The volume per atom of ZrHf7Si8 (Pmmm) should come to 16.93 Å³, within 0.10 Å³. The pressure that achieves this is sought with r2SCAN in VASP. At 0, 4, 8 and 16 GPa a run is possible, and at no other setting.

The first run, at 0 GPa, gives 17.61 Å³.

Because pressure lowers the volume per atom, a value that is too high calls for a move toward 8 GPa. There the result is 16.44 Å³.

The last two results, joined by a straight line, point to about 4.6 GPa. At 4 GPa, the closest setting, the value is 16.93 Å³.

Close enough to 16.93 Å³. The search stops after three runs.